## The maximum zone-centre phonon frequency without LO shift as a selection criterion for crystals of three elements

Target: a maximum zone-centre phonon frequency without LO shift of 245 cm⁻¹, within 8 cm⁻¹, among 9 crystals of three elements. Method: PET-OMat-S in UPET, one candidate per run. Before the search starts, the volume per atom of the candidates is already available from earlier calculations. The values are collected here.

```
candidate         structure  volume per atom (Å³)
CrGa2B2                Imm2                  11.7
Mn2GaRh              P4/mmm                  14.2
Cu6PtRh               P-6m2                  12.7
TlGeI3     cubic perovskite                  41.6
AlCo2Cu2               Imm2                  11.8
InCuTe2               I-42d                  31.2
Ni2AuSn              P4/mmm                  14.8
Mn2CdSb               P-6m2                  21.0
InFe6Si                R-3m                  12.2
```

For crystals of three elements, earlier results suggest that the volume per atom and the maximum zone-centre phonon frequency without LO shift mostly move in opposite directions. Candidates with a larger volume per atom are therefore expected to have a lower maximum zone-centre phonon frequency without LO shift. InCuTe2 is calculated first, and its maximum zone-centre phonon frequency without LO shift is 162 cm⁻¹. Since the value is too low, the next crystal should have a smaller volume per atom. The choice is Mn2CdSb, at 21.0 Å³, and it yields 200 cm⁻¹. The result lies below the target, which points to a smaller volume per atom. The next candidate is Ni2AuSn, with 14.8 Å³, and it gives 207 cm⁻¹. The value is too low. We move to a smaller volume per atom and take Mn2GaRh (14.2 Å³), which gives 248 cm⁻¹. That is within the tolerance, so this is the crystal the search was meant to find.